## A search over pressure for a given lattice parameter c in Cu3Rh (Cmme)

To see at which pressure Cu3Rh (Cmme) attains a lattice parameter c of 17.2374 Å, within 0.0100 Å, we run a sequence of calculations with PBE in VASP. We should keep in mind that runs can only be made at the following settings: 0, 2, 4 and 6 GPa.

The first calculation is done at 6 GPa. It gives 17.0677 Å. The value so far is too low. Since pressure usually shortens the lattice parameters, the next setting should lie on the side this indicates, and so we take 4 GPa, which gives 17.1485 Å. From a linear estimate based on the last two runs, the target should lie near 1.8 GPa. The run at 2 GPa, as close as the settings allow, gives 17.2353 Å. That lies within the tolerance of the target, so the search ends here.